The task is to find which of 14 crystals that contain aluminium has a formation energy of -1.33 eV/atom, within 0.10 eV/atom. The formation energy is calculated for one candidate at a time with MACE-MPA-0 in MACE. The following table lists the volume per atom for each candidate, taken from earlier calculations.

```
candidate   structure  volume per atom (Å³)
HfAlN            P31m                 13.02
ScAlGaN3         Imm2                  9.99
AlCu2Pt       Heusler                 13.53
Sr3Al2Si2        Immm                 27.60
Al2NiCu          P4mm                 12.97
Al4CoPtRu2     P4/mmm                 13.34
Sc2Al3BiO9       Cmmm                 10.26
Al4Sb3P         I-42m                 27.11
AlAgPt2W12       P2/m                 15.70
K2NaAlAs2        Ibam                 27.37
AlN          P6_3/mmc                  9.88
LuSc2AlO6       P-6m2                 12.16
Sc8AlInN10        P-1                 11.32
AlInBiAs         P3m1                 30.83
```

Earlier results for crystals that contain aluminium show that those with a larger volume per atom mostly have a higher formation energy. The search uses this to choose the next candidate.

Calculation of AlAgPt2W12 comes first and gives 0.09 eV/atom. The result is too high, so the next candidate has a smaller volume per atom: AlN, with 9.88 Å³. It gives -1.34 eV/atom. With this value inside the tolerance, the crystal is the one sought, and the workflow finishes after two runs.